### Search among crystals that contain phosphorus for a target effective electron mass

Among 8 crystals that contain phosphorus, we look for one with an effective electron mass of 0.384 mₑ within 0.006 mₑ. The effective electron mass is calculated for one candidate at a time with TASK in GPAW 26.7.0. The crystal structures had been relaxed beforehand with a different method, HSE06. For each candidate, the band gap has been calculated before. These values are summarised in the table that follows.

| candidate | band gap (eV) |
|---|---|
| InP (zinc blende) | 1.767 |
| Cu3P (ReO3 type) | 0.918 |
| KMg4As2P (P4/mmm) | 2.182 |
| CdSiP2 (I-42d) | 2.112 |
| CaMgPb2P4 (I-4) | 1.324 |
| Ag3P (ReO3 type) | 2.130 |
| Na3P (ReO3 type) | 1.757 |
| MgPbP2 (I-42d) | 1.318 |

The choice of candidates is guided by earlier results for crystals that contain phosphorus. In these, the effective electron mass is mostly larger when the band gap is larger. Starting with MgPbP2, the result is 0.199 mₑ. The result is below the target. A larger band gap is chosen next: KMg4As2P, with 2.182 eV, which gives 0.382 mₑ. This crystal is the one that was sought. Its value matches the target of 0.384 mₑ within the tolerance.